## Looking through crystals of space group Im-3m for a given density

Which of 15 crystals of space group Im-3m has a density of 4.4 g/cm³, within 0.3 g/cm³? To find out, the density is calculated with PBE in VASP 6.6.1 for one candidate at a time. The table below gives the mean atomic mass of each candidate, which is known beforehand.

| candidate | mean atomic mass (u) |
|---|---|
| Cd | 112.4 |
| W7Si | 164.4 |
| Al4Co3Ru | 48.2 |
| La | 138.9 |
| Al3Ru | 45.5 |
| CdC4 | 32.1 |
| CsLa4 | 137.7 |
| Ba4Y | 127.6 |
| Si4Sb | 46.8 |
| Sc4Zn | 49.0 |
| LiBe4 | 8.6 |
| ScF6 | 22.7 |
| Si4C | 24.9 |
| OsO3 | 59.6 |
| Mg3Te | 50.1 |

For crystals of space group Im-3m, earlier results indicate that the density is mostly higher where the mean atomic mass is higher. The choice of candidates follows this trend.

For Si4C, the first candidate, the calculation yields 3.0 g/cm³.

To raise the value, the next candidate is Al3Ru, with a higher mean atomic mass, namely 45.5 u. Its result is 4.3 g/cm³.

This is close enough to the target of 4.4 g/cm³, so this is the crystal we set out to find.